Which of 10 films with (110) faces that contain silicon has a work function of 4.99 eV, within 0.04 eV? To answer this, the candidates are calculated one at a time with r2SCAN in the unnamed plane-wave code.

Earlier calculations give the mean nearest-neighbour distance for every candidate. They are listed below.

| candidate | crystal structure | film | mean nearest-neighbour distance (Å) |
|---|---|---|---|
| IrRuSiGe(110) | P4mm | 10.3 Å | 2.49 |
| MoSi2(110) | I4/mmm | 6.8 Å | 2.55 |
| TiSi2(110) | Fddd | 8.2 Å | 2.50 |
| Na2CdSi(110) | F-43m | 7.4 Å | 2.89 |
| TiSiGe(110) | Fdd2 | 4.2 Å | 2.48 |
| FeSi(110) | CsCl type | 9.7 Å | 2.33 |
| MoSiGe(110) | I4mm | 6.9 Å | 2.56 |
| Co2Ir7Ru5Si14(110) | – | 15 Å, Co at the surface | 2.44 |
| ZrTiSi2Ge2(110) | F222 | 4.4 Å | 2.55 |
| VCoSi(110) | half-Heusler | 3.8 Å | 2.17 |

Among films with (110) faces that contain silicon, the mean nearest-neighbour distance and the work function mostly move in opposite directions. So a larger mean nearest-neighbour distance points to a smaller work function. This guides the next choice.

1. First, IrRuSiGe(110) is calculated. The result is 4.88 eV.
2. Since this is too low, TiSiGe(110) is chosen next. Its mean nearest-neighbour distance, 2.48 Å, is smaller. It gives 4.51 eV.
3. The result for TiSiGe(110) goes the wrong way. The mean nearest-neighbour distance is therefore not the only factor. The search continues. A crystal with a smaller mean nearest-neighbour distance is needed because the last value is too low. The choice falls on FeSi(110) (mean nearest-neighbour distance 2.33 Å), which gives 4.98 eV.

This is the crystal that was looked for. The search ends here.